Which of the 10 crystals of four elements has a formation energy of −1.87 eV/atom, give or take 0.10 eV/atom? I checked one candidate at a time with SevenNet-0 calculations in SevenNet.

Here are the known values of the mean atomic mass for all the candidates.

| candidate | structure | mean atomic mass (u) |
|---|---|---|
| TiAl2PbO6 | I-42m | 40.5 |
| CoNiIrSi6 | P3m1 | 53.2 |
| La2TaSbO8 | Cm | 59.0 |
| CaZrO2F2 | R3m | 33.5 |
| HfTi2Nb2N5 | R3m | 53.0 |
| Sc2TiAlO6 | Fm-3m | 26.1 |
| LiScZn4Ge4 | P4mm | 60.4 |
| ZnAg2GeS4 | I-42m | 60.2 |
| SrGeTeO6 | P312 | 42.6 |
| K2Si2Sn2O7 | P-3m1 | 37.2 |

For crystals of four elements, previous results suggest that the mean atomic mass and the formation energy mostly rise together. Candidates with a higher mean atomic mass should therefore have a higher formation energy, and I chose on that basis.

First up was CaZrO2F2, with a result of −3.49 eV/atom. With the result too low, CoNiIrSi6 came next because of its higher mean atomic mass (53.2 u). It gave −0.45 eV/atom. The last two results, joined by a straight line, point to a mean atomic mass of about 44.0 u. Among those left, SrGeTeO6 is closest with 42.6 u. Its result was −1.86 eV/atom. Since this is within the tolerance, this crystal is the answer, found after three runs.